Finding the uniaxial strain along z that gives C (diamond) the wanted band gap

Here we search for the uniaxial strain along z that gives C (diamond) a band gap of 4.06 eV, within 0.02 eV. Each run is a calculation with r2SCAN in the unnamed code. We can only run the calculations at the following settings: 0, +0.5, +1, +1.5, +2, +2.5 and +3 %. Values in between are not available.

For a start, we try 0 %, which gives 4.36 eV. Here is what we know so far: the first run used the end of the range, and its value is too high. The remaining settings all lie on one side of it. Trying +1.5 % next, we get 4.13 eV. A straight line through the last two runs reaches the target at about +1.96 %. The nearest setting available is +2 %, and it gives 4.05 eV. This falls within the tolerance, so the search is finished.